Looking through crystals of space group I-42d that contain oxygen for a given elastic constant C33

Which of these 11 crystals of space group I-42d that contain oxygen has an elastic constant C33 of 108 GPa, within 7 GPa? The elastic constant C33 is calculated for one candidate at a time with PBEsol in VASP 6.6.1.

From earlier calculations, we already know the formation energy of every candidate. The table lists them.

```
candidate  formation energy (eV/atom)
NaBO2                         -2.2782
SiO2                          -2.8862
AlAgO2                        -1.9208
Mg2GeO4                       -2.3798
Al2CO                         -1.2746
AgBO2                         -1.4788
MgCdO2                        -1.8547
Zn2GeO4                       -1.6214
Cd2GeO4                       -1.4019
CuBO2                         -1.5509
Mg2ZrO4                       -2.9320
```

We can use a trend seen before in crystals of space group I-42d that contain oxygen: a higher formation energy mostly comes with a higher elastic constant C33. It points to the next candidate.

Candidate one is Al2CO, which gives 264 GPa.

That is too high, so next is a crystal with a lower formation energy. This is Mg2GeO4, at -2.3798 eV/atom, and it gives 110 GPa.

That fits the target of 108 GPa. The crystal is found after two runs.